## Screening crystals that contain bismuth by effective hole mass

Task: among 11 crystals that contain bismuth, find one with an effective hole mass of 0.35 mₑ, within 0.02 mₑ. Each candidate is calculated separately with r2SCAN+rVV10 in VASP 6.6.1. Structures were not relaxed with the method used here but earlier, with r2SCAN+D3(BJ). From earlier calculations, the minimum direct gap is already known for each candidate:

```
candidate    structure  minimum direct gap (eV)
Bi2Sb4Te8Se         Cm                     0.45
Sc4Bi2Te8Se         Cm                     0.89
BiSb3Te2Se4         Cm                     0.67
Bi5Sb3Se12          Pm                     1.16
BiCl              C2/m                     0.80
BiSbTeSe2          R3m                     0.77
ScBiSb2Te6         R3m                     0.75
LuBiS2O         P4/nmm                     0.99
Bi2As4Te8Se         Cm                     0.49
Bi4TeSe5            Cm                     0.53
Sc2BiSbTe6          Pm                     0.97
```

In earlier results for crystals that contain bismuth, crystals with a larger minimum direct gap mostly show a larger effective hole mass. That is the rule used here to select candidates.

We start with Bi5Sb3Se12. Its effective hole mass comes out as 1.41 mₑ. Too high. A smaller minimum direct gap is needed, so Bi2As4Te8Se (0.49 eV) is next, giving 0.21 mₑ. A straight line through the last two results puts the target at a minimum direct gap of about 0.57 eV. Among the candidates left, Bi4TeSe5 comes nearest (0.53 eV), and it gives 0.34 mₑ. Here the search ends, since this is the crystal we wanted.